Which of 10 crystals that contain titanium has a density of 4.302 g/cm³, within 0.100 g/cm³? I calculate the density with LDA+U in SIESTA, one candidate at a time.

For every candidate I already know the mean atomic mass, as the following table shows.

| candidate | structure | mean atomic mass (u) |
|---|---|---|
| Ba2HfTiO6 | P4/mmm | 60 |
| SrCaTiSnO6 | Pmmm | 39 |
| LiTiSnSbO6 | R3 | 39 |
| TiO2 | P4_2/mnm | 27 |
| HfTiSn2O6 | Amm2 | 56 |
| BaCaTiO4 | I4mm | 41 |
| ZrTiPb2O6 | R3m | 65 |
| Ca3Ti2SnO9 | Cmmm | 32 |
| Sr4TiSnO8 | C2/m | 46 |
| Sr2TiSnO6 | I4/m | 44 |

Earlier results for crystals that contain titanium show that those with a higher mean atomic mass mostly have a higher density. I use this to guide my choice.

For SrCaTiSnO6, the first crystal I calculate, the result is 5.288 g/cm³. The result lies above the target. Next I take Ca3Ti2SnO9, with a lower mean atomic mass of 32 u, and obtain 4.482 g/cm³. A straight line through the last two results puts the target at a mean atomic mass of about 30 u. Of the crystals left, TiO2 comes nearest, with 27 u, and it gives 4.273 g/cm³. This candidate is the one I wanted, found after three runs.